In this exercise, the strain along [1-100] under uniaxial stress is varied until the mean nearest-neighbour distance of Ti (hcp) lies within 0.0010 Å of 2.8728 Å. The mean nearest-neighbour distance is calculated with PBE in the unnamed code. For this exercise, the available settings are limited to 0, +0.5, +1 and +1.5 %.

At 0 %, the first run gives 2.8793 Å. Since the starting setting was an extreme one and its result came out too high, the search can only move in one direction. Trying +1 % gives 2.8698 Å.

Next, a linear estimate from the last two runs gives about +0.68 %, so the run is made at +0.5 %. It gives 2.8746 Å. No setting meets the tolerance. The target of 2.8728 Å lies between the results for +0.5 % and +1 %, two neighbouring settings, but neither is close enough. The closer one is +0.5 %, with 2.8746 Å. A straight line between the two results reaches 2.8728 Å at about +0.69 %.

To summarise, the next table shows all of these runs in the order they were performed.

| strain (%) | mean nearest-neighbour distance (Å) |
|---|---|
| 0 | 2.8793 |
| 1 | 2.8698 |
| 0.5 | 2.8746 |